The search described below seeks the pressure at which TiPtSe4 (P2/m) has a mean nearest-neighbour distance of 2.513 Å, within 0.001 Å, with every run done with r2SCAN+D3(BJ) in GPAW 26.7.0. Runs are available at 0, 2, 4 and 8 GPa and at no other settings, which means the setting in question can only be one of these.

The first run, at 0 GPa, gives 2.529 Å. It is known that pressure usually brings the atoms closer together. With the current value too high, this pointed the search toward 4 GPa, and the run there gave 2.513 Å. Since the value is within the tolerance, the search ends at this run, having used two runs in total.